## The biaxial strain in the (0001) plane required for a chosen maximum zone-centre phonon frequency without LO shift in Al4C3 (R-3m)

We wish to determine the biaxial strain in the (0001) plane for which Al4C3 (R-3m) has a maximum zone-centre phonon frequency without LO shift of 847.65 cm⁻¹, allowing a tolerance of 0.50 cm⁻¹. Each trial is a calculation with PBE, carried out in VASP. Only the settings 0, +1.5, +3 and +4.5 % may be used for runs. Intermediate values are not accessible.

A first calculation at +4.5 % gives a value of 855.16 cm⁻¹.
The first run was made at the extreme setting, and the value obtained is too high. Only settings on one side remain, so +1.5 % is taken next. It gives 847.84 cm⁻¹.
The result is within the tolerance, so the target of 847.65 cm⁻¹ is met and no further runs are needed.